Among 12 crystals that contain sulfur, I wanted one with a maximum zone-centre phonon frequency without LO shift of 292 cm⁻¹, to within 10 cm⁻¹. The maximum zone-centre phonon frequency without LO shift was calculated with PET-MAD-S 1.6 in UPET 0.3.1 for one candidate at a time. For each candidate, the mean nearest-neighbour distance from earlier calculations is as follows.

```
candidate          mean nearest-neighbour distance (Å)
SnPb2S3 (Immm)                                   2.946
RbAu3S2 (C2/m)                                   2.485
MgPb2SeS2 (P3m1)                                 2.842
Mg2Sn2Te3S (Pmmm)                                2.944
BaCu2S2 (I4/mmm)                                 2.564
ScCuSeS (Pmm2)                                   2.379
Be2InCuS4 (I-42m)                                2.203
CdPbTeS (P3m1)                                   2.775
Cu3AsS3 (R3c)                                    2.251
SnPb2TeS2 (P3m1)                                 3.010
MgHgS2 (P3m1)                                    2.493
LaCuSO (P4/nmm)                                  2.377
```

Earlier results for crystals that contain sulfur show that those with a larger mean nearest-neighbour distance mostly have a lower maximum zone-centre phonon frequency without LO shift. I used this to guide the choice.

First candidate: MgHgS2, with 327 cm⁻¹.

That is too high, so next is a crystal with a larger mean nearest-neighbour distance: BaCu2S2, with 2.564 Å. It gives 296 cm⁻¹.

This is the crystal I was looking for, so the search ends here.